Screening crystals that contain oxygen for a chosen minimum direct gap

Out of 12 crystals that contain oxygen, which has a minimum direct gap of 10.324 eV, within 0.300 eV? I computed candidates one after another with GLLB-SC in GPAW. Geometries come from an earlier relaxation with r2SCAN.

For all candidates the mean atomic mass is known already:

| candidate | structure | mean atomic mass (u) |
|---|---|---|
| LiBO2 | P2_1/c | 12.4 |
| KClO3 | Pnma | 24.5 |
| Si2SnO6 | C2/c | 30.1 |
| TaAlSiGeO8 | I-4m2 | 36.4 |
| TiGeN2O | Cc | 32.9 |
| SiO2 | I-42d | 20.0 |
| CaCu2O2 | I4_1/amd | 39.8 |
| ZrIn2PbO6 | R32 | 62.4 |
| Zr2HfTiO8 | P2 | 44.7 |
| MoTeO6 | P4/mbm | 39.9 |
| SrCu2O2 | I4_1/amd | 49.3 |
| ZrO2 | P2_1/c | 41.1 |

Among crystals that contain oxygen, those with a higher mean atomic mass have mostly had a smaller minimum direct gap in earlier results. That guides which candidate to try. First candidate TaAlSiGeO8, result 6.629 eV. Too low. A lower mean atomic mass should help, so the next candidate is SiO2, with a mean atomic mass of 20.0 u. It gives 10.335 eV. That is the one, so no further candidates need to be checked.